The question here is which of 11 crystals that contain oxygen has a band gap of 4.742 eV, within 0.200 eV. The band gap is calculated with revPBE in SIESTA, one candidate at a time. We already have the formation energy of each candidate from earlier calculations. I have listed them here:

| candidate | structure | formation energy (eV/atom) |
|---|---|---|
| Ba2ZrRuO6 | Fm-3m | -2.49 |
| BaSrZrTiO6 | Pmmm | -3.17 |
| SrTaZnO4 | I4mm | -2.26 |
| Ti2GeO6 | C222 | -2.46 |
| Hf3SnO8 | P-43m | -2.81 |
| TiGeO4 | Cmmm | -2.22 |
| MoO3 | ReO3 type | -1.83 |
| Sr2MnCoO5 | P4/mmm | -2.05 |
| HfO2 | P3_121 | -3.24 |
| Zr3GeO8 | I-42m | -2.93 |
| SrTiSnPbO6 | F-43m | -2.22 |

The choice was guided by earlier results for crystals that contain oxygen, where those with a higher formation energy mostly had a smaller band gap.

Starting with MoO3, the result was 0.000 eV. Since the result is below the target, I moved to a lower formation energy and took BaSrZrTiO6 (-3.17 eV/atom), which gave 2.192 eV. The result lies below the target. The next candidate was HfO2, with a lower formation energy of -3.24 eV/atom, and it gave 4.643 eV. Since that is close enough to 4.742 eV, this crystal is the one the search was meant to find, and the search ends after three runs.